For Ge2Sb2Te3Se2 (Cm), where does the mean nearest-neighbour distance hit 2.708 Å, to within 0.001 Å, as we vary the biaxial strain in the (001) plane? We find out with MACE-MPA-0 in MACE 0.3.16. Now, runs can be done at 0, +1.5, +3 and +4.5 %, but not at any other setting.

We start at 0 %, which gives 2.712 Å. The first run lay at the limit of the available settings, and its value is too high. Of the settings left, +1.5 % is taken next. The result is 2.708 Å. This lands close enough to 2.708 Å, so we are done after two runs.